To find the biaxial strain in the (0001) plane that brings the density of LiAlO2 (R-3m) to 3.522 g/cm³ (within 0.020 g/cm³), a series of PET-MAD-S 1.6 calculations was run in UPET. Only the following settings can be checked: -2.4, -1.2, 0, +1.2 and +2.4 %.

A first calculation at 0 % returns 3.442 g/cm³.

At this stage the value is too low. Given that stretching a crystal usually lowers its density, -2.4 % is the setting to try. It returns 3.600 g/cm³.

From the last two points, a linear estimate places the target at about -1.2 %. The run at -1.2 %, the closest setting, returns 3.520 g/cm³.

This lies within tolerance of the target of 3.522 g/cm³, and the search ends after three runs.